### Matching a required electron affinity within films that contain indium

The search covers 16 films that contain indium and seeks an electron affinity of 2.48 eV, within 0.09 eV. The electron affinity of each candidate is calculated separately with r2SCAN+rVV10 in VASP 6.6.1. The geometries had been optimized with r2SCAN prior to the calculations reported here. The band gap of the candidates, as obtained in earlier calculations, is summarised in the following table.

```
candidate        crystal structure    film  band gap (eV)
AlInAs2(11-20)                 R3m   8.4 Å            1.5
Sc4InN5(010)                  Immm   9.0 Å            1.1
AlInAsP(100)                Pmn2_1   4.1 Å            2.2
GaInS3(110)                   C2/m  11.0 Å            0.5
InAs(10-10)               wurtzite   3.7 Å            1.7
InAlSb2(11-20)                 R3m  11.2 Å            0.8
Al2InSbAs2(100)               Imm2  10.5 Å            0.9
In2O3(0001)                   R-3c   7.4 Å            2.1
KInS2(11-20)                  R-3m   7.8 Å            2.9
Ga2InSb3(100)                I-4m2   8.8 Å            0.7
GaIn2Sb3(010)                 Imm2  20.3 Å            0.4
In2SbP(11-20)                 P3m1   8.9 Å            1.3
GaInAsN(11-20)                P3m1   7.5 Å            0.8
YScInN3(010)                  Imm2   7.0 Å            1.6
InTlTe2(101)                I4/mcm  10.9 Å            1.1
InBP2(11-20)                   R3m   3.6 Å            1.4
```

For films that contain indium, earlier results indicate that the band gap and the electron affinity mostly move in opposite directions: a larger band gap tends to accompany a smaller value of electron affinity. The choice of candidates follows this.

The calculation for InTlTe2(101), taken first, yields 3.98 eV. The result lies above the target. The search therefore moves to In2O3(0001), whose band gap is larger at 2.1 eV, and obtains 4.70 eV. Against the rule of thumb, the result for In2O3(0001) lies further from the target. The band gap alone does not determine the outcome, so the search proceeds. Because the result is too high, KInS2(11-20) is calculated next. Its band gap of 2.9 eV is larger, and it yields 2.56 eV. This crystal matches the target 2.48 eV, so the search stops here after three runs.